**Tuning the maximum zone-centre phonon frequency without LO shift of Al2AsP (P3m1) by biaxial strain in the (0001) plane**

We ask at which biaxial strain in the (0001) plane the maximum zone-centre phonon frequency without LO shift of Al2AsP (P3m1) reaches 479.73 cm⁻¹, within 0.90 cm⁻¹. r2SCAN calculations in the unnamed plane-wave code answer this. Calculations are available only at -2, -1, 0, +1 and +2 %.

We start at 0 %. This gives 469.55 cm⁻¹. The value lies below the target. A second run, at +2 %, gives 461.58 cm⁻¹ and shows the direction.

A straight line through the last two runs reaches the target at about -2.6 %. The nearest available setting is -2 %. It gives 480.00 cm⁻¹. The tolerance is met, and the search ends here.